Dependence of the density of Ga3AsPN (Cm) on biaxial strain in the (001) plane

For Ga3AsPN (Cm), the biaxial strain in the (001) plane is varied until the density is within 0.005 g/cm³ of 5.151 g/cm³. All runs use PET-MAD-S 1.6 in UPET. Runs exist for -0.5, 0, +0.5 and +1 % only. Other settings are not covered.

Run 1: 0 %, result 5.184 g/cm³. +0.5 % is chosen next. The value so far is too high, and stretching a crystal usually lowers its density. The run with +0.5 % gives 5.151 g/cm³. This value meets the target within the tolerance, and the search is finished after two runs.